This exercise finds the biaxial strain in the (001) plane giving Y2Se3 (Pnma) a mean nearest-neighbour distance of 2.876 Å, within 0.002 Å. All runs are rev-vdW-DF2 calculations in VASP 6.6.1. The calculations can be set up for the following settings and no others: -1, 0, +1 and +2 %.

The first run, at 0 %, gives 2.890 Å.
So far the result is too high. We know that stretching a crystal usually moves its atoms apart. This points to -1 % as the next setting, which gives 2.876 Å.
This falls within the tolerance. The search is complete after two runs.